**Looking through crystals of space group P3m1 that contain phosphorus for a given longitudinal speed of sound**

Among 9 crystals of space group P3m1 that contain phosphorus, I searched for one with a longitudinal speed of sound of 3.73 km/s, within 0.10 km/s. The calculations used PET-OMat-S in UPET 0.3.1, one candidate per run.

The mean atomic mass is already known for each candidate. Here it is:

| candidate | mean atomic mass (u) |
|---|---|
| In3As2P | 87.5 |
| Al3As2P | 43.6 |
| InB2AsP2 | 45.6 |
| Al2In4P3N3 | 54.0 |
| MnCrBiP | 86.7 |
| CrWPN | 70.2 |
| Ga3As2P | 65.0 |
| Ga8P3N5 | 45.0 |
| GaIn2Sb2P | 95.6 |

Earlier results for crystals of space group P3m1 that contain phosphorus show that those with a higher mean atomic mass mostly have a lower longitudinal speed of sound. I used that to choose among the candidates.

1. Ga8P3N5 came first. Its longitudinal speed of sound is 6.21 km/s.
2. The value is too high. Next came In3As2P, with a higher mean atomic mass of 87.5 u. That gives 4.16 km/s.
3. Too high, so I picked GaIn2Sb2P, whose mean atomic mass is higher at 95.6 u. Its result is 3.80 km/s.

This is the one. The search among the crystals stops here.